The question here is at which share of Te replaced by Se the mean nearest-neighbour distance of CdTe (zinc blende) reaches 2.6987 Å, within 0.0090 Å. We answer it with PET-MAD-S 1.6+D3(BJ) calculations in UPET 0.3.1. The list of possible settings is short: 0, 25, 50, 75 and 100 %. Nothing outside that list can be run.

The first run is at 25 %, and it gives 2.7298 Å. The value is above the target, and one point doesn't show us the direction. A second run at 0 % gives 2.8196 Å. The last step took us further from the target, so we switch sides and run at 75 %. The result is 2.6734 Å. The target lies between the results at 25 % and 75 %, so we try 50 %, which sits between them. It gives 2.7030 Å. That is within the tolerance, and the search stops after four runs. An interpolation between the runs suggests that exactly 2.6987 Å is reached at about 53.6 %.

To keep track, this is the full list of runs, in the order they were done.

| share replaced (%) | mean nearest-neighbour distance (Å) |
|---|---|
| 25 | 2.7298 |
| 0 | 2.8196 |
| 75 | 2.6734 |
| 50 | 2.7030 |